# Which strain along [11-20] under uniaxial stress gives TiVN2 (R-3m) the wanted volume per atom

At which strain along [11-20] under uniaxial stress does the volume per atom of TiVN2 (R-3m) reach 8.761 Å³, within 0.009 Å³? We answer this with PET-OMAD-S calculations in UPET. Only the settings -2.4, -1.2, 0, +1.2 and +2.4 % are available for runs.

A first run at 0 % returns 8.843 Å³. The value so far is too high. Since stretching a crystal usually gives it more volume, the search moves to -1.2 %, which gives 8.798 Å³. A linear estimate from the last two runs puts the target near -2.2 %. We run at -2.4 %, the closest available setting, and obtain 8.755 Å³. The target of 8.761 Å³ is met within the tolerance, so no further run is needed.